Tuning the band gap of WS2 (R3m) by pressure

The aim is to find the pressure at which WS2 (R3m) has a band gap of 1.351 eV, to within 0.010 eV. The runs use HSE06@PBE in GPAW. Before these calculations, the structures were relaxed with PBE+D3(BJ). We can only run the calculations at 0, 1.5, 3 and 4.5 GPa.

We start at 1.5 GPa and get 1.235 eV. Since the value is too low and one run cannot tell the direction, we also run at 3 GPa. The result is 1.146 eV. The linear estimate from the last two runs puts the target near -0.5 GPa. We run at 0 GPa, the closest setting available, and get 1.348 eV. The value lies within the tolerance of the target, so no further runs are needed.

For reference, here are all the runs from this search, in the order they were carried out:

```
pressure (GPa),band gap (eV)
1.5,1.235
3,1.146
0,1.348
```